Which of 12 crystals with the zinc-blende structure reaches a band gap of 0.70 eV, within 0.10 eV? To answer this, I computed the band gap of one candidate at a time with LAK in VASP 6.6.1. For the geometries, I used structures relaxed beforehand with a different method, PBEsol. I list below the mean atomic mass of each candidate, which is known in advance.

```
candidate,mean atomic mass (u)
CoGe,65.8
InBi,161.9
AlAs,51.0
FeTe,91.7
SiSn,73.4
GaAs,72.3
BP,20.9
WN,98.9
NiGe,65.7
BeTe,68.3
AlN,20.5
InSb,118.3
```

I chose candidates using a trend seen in earlier results for crystals with the zinc-blende structure: those with a higher mean atomic mass mostly have a smaller band gap. My first calculation was for GaAs, giving 1.45 eV. Since the result is above the target, the next candidate was FeTe, with a higher mean atomic mass of 91.7 u. This gave 0.00 eV. A straight line through the last two results puts the target at a mean atomic mass of about 82.3 u. Of the remaining candidates, SiSn comes closest, at 73.4 u, and it gave 1.13 eV. After three runs, the search ends without a match. The results so far, together with the rule that guided the search, place the wanted crystal at a mean atomic mass between 73.4 u and 91.7 u, yet none of the untried candidates falls in that interval. The closest value I obtained was 1.13 eV, for SiSn.